The task: among 13 crystals of space group Pm-3, find one with a longitudinal speed of sound of 7.2 km/s, within 0.1 km/s. Each candidate is calculated in turn with MACE-MPA-0 in MACE. Known beforehand is the mean atomic mass of each candidate:

```
candidate  mean atomic mass (u)
Cr6SiAs                    51.9
AlGaW6                    150.0
V6NiCu                     53.5
Ta6SiGe                   148.3
RhIrW6                    174.8
Nb6InCd                    98.1
V6RuGe                     59.9
SrCaPt6O8                  89.1
CoCuMo6                    87.3
Hf6GaPb                   168.5
CoCuW6                    153.2
Nb6SnPb                   110.4
Nb6SiAs                    82.6
```

Among crystals of space group Pm-3, a higher mean atomic mass mostly goes with a lower longitudinal speed of sound. Earlier results show this. We use it to pick the next candidate. The search begins with AlGaW6. It gives 5.4 km/s. Below target, so the search turns to a lower mean atomic mass. V6RuGe has 59.9 u and gives 6.4 km/s. Too low. We move to a lower mean atomic mass and pick Cr6SiAs (51.9 u). The result is 7.2 km/s. That is close enough to 7.2 km/s. The search ends after three runs.